### Identifying a crystal with a target band gap among crystals that contain bismuth

The task was to identify which of 16 crystals that contain bismuth has a band gap of 0.332 eV within 0.040 eV. The band gap was computed successively for individual candidates with r2SCAN+D3(BJ) in VASP. For each candidate, the formation energy is already available from earlier calculations and is given in the table below.

```
candidate             formation energy (eV/atom)
VBiC2 (P6_3mc)                             0.831
Y2Bi2SbCl (P3m1)                          -0.689
InBi3Se6 (R-3m)                           -0.492
In2Bi2Te3S3 (Pm)                          -0.435
Bi4Sb2Te3Se4S2 (P-1)                      -0.298
Bi2Sb2Te5Se (Pm)                          -0.221
BiSbTe2Se (C2)                            -0.154
BiSb2AsS6 (Cm)                            -0.297
Bi2Sb2Te3Se3 (C2/m)                       -0.272
AuBiH4 (Cmmm)                              0.482
BiS2 (C2/m)                               -0.428
Bi4Te3S3 (R3m)                            -0.378
Bi2TeSe2 (R-3m)                           -0.347
Ga2CdBi2 (Cmmm)                            0.217
TaBiP2Cl2 (P-6m2)                          0.087
CuBiSeCl2 (Cmcm)                          -0.717
```

The choice of candidates was guided by earlier results for crystals that contain bismuth, in which a higher formation energy mostly goes with a smaller band gap.

We began with InBi3Se6, for which the band gap is 0.785 eV. With the value above the target, the search moved to BiSbTe2Se, a crystal with a higher formation energy (-0.154 eV/atom), which gives 0.314 eV. As this value matches the target within the tolerance, the search ends with this crystal, after two runs in total.